For MgZnSe2 (Cm), the density is to be brought to 4.08 g/cm³, within 0.01 g/cm³, by varying the biaxial strain in the (100) plane. Calculations with PBEsol in SIESTA 5.4.2 supply the values. Only the settings -1.6, -0.8, 0, +0.8 and +1.6 % can be computed.

The search begins at 0 %, which gives 4.14 g/cm³. So far the result is too high. It is known that stretching a crystal usually lowers its density. The search therefore moves to +0.8 %, which gives 4.11 g/cm³. The last two runs, joined by a straight line, meet the target near +1.60 %. Of the available settings, +1.6 % is closest. It gives 4.08 g/cm³. The target was 4.08 g/cm³. This result is within the tolerance, so no further run is needed.